Sought: the biaxial strain in the (001) plane at which the band gap of NiF2 (rutile) reaches 5.957 eV, within 0.004 eV. This is answered by calculations with HSE06 in VASP 6.6.1. The crystal structures had been relaxed with a different method, PBEsol, before these calculations. The available settings are limited to -1.6, -0.8, 0, +0.8 and +1.6 %.

A first run at 0 % gives 5.976 eV. This is too high. With one run, the direction is not yet known, so a second run is made at -0.8 %, giving 5.995 eV. The last two runs, joined by a straight line, point to about +0.80 %. At +0.8 %, the nearest available, 5.956 eV is obtained. This result lies within the tolerance, so no further runs are needed. Total: three runs.

The runs are collected in the following table, in the order in which they were carried out.

```
strain (%)  band gap (eV)
0                   5.976
-0.8                5.995
0.8                 5.956
```